Among 13 crystals of three elements, we look for one whose minimum direct gap comes to 1.184 eV, allowing 0.100 eV either way. We calculate the minimum direct gap with LDA in SIESTA 5.4.2, one crystal at a time. These calculations did not relax the structures themselves. The structures had already been relaxed with PBEsol.

For each candidate, the mean atomic mass is already available. The table below lists it.

```
candidate  structure  mean atomic mass (u)
ScGaO3           R-3                 32.54
TaAlO4          Pbcn                 45.32
ScGaN2           R3m                 35.67
Li3SbO4       I4/mmm                 25.82
Ba2PbO4       I4/mmm                 77.98
Cd2SnO4         Pbam                 58.22
ScBiO3           R32                 60.39
Sc3In5N8        Cmm2                 51.31
YTaO4           P2_1                 55.64
LiH2N            I-4                  5.74
AlBAs2         P-4m2                 46.91
Y3GaN4          P3m1                 49.06
Zn3PbTe4      P6_3mc                114.22
```

Earlier calculations on crystals of three elements show a trend that guides our choice: crystals of this kind with a higher mean atomic mass mostly have a smaller minimum direct gap. We begin the search with ScGaO3. The result is 4.275 eV. To bring the value down, a crystal with a higher mean atomic mass is needed. Zn3PbTe4, with a mean atomic mass of 114.22 u, gives 1.132 eV. We can stop here: this crystal meets the target of 1.184 eV.